At which biaxial strain in the (001) plane does the density of Ta2NbCN2 (Imm2) reach 11.74 g/cm³, within 0.03 g/cm³? This is determined by calculations with PBE in VASP. The available settings are limited to -2, -1, 0, +1 and +2 %.

At 0 %, 11.61 g/cm³ is obtained. Result so far: too low. It is known that stretching a crystal usually lowers its density. Accordingly, −1 % was run next and gave 11.76 g/cm³. This falls within the tolerance, so no further settings were tried.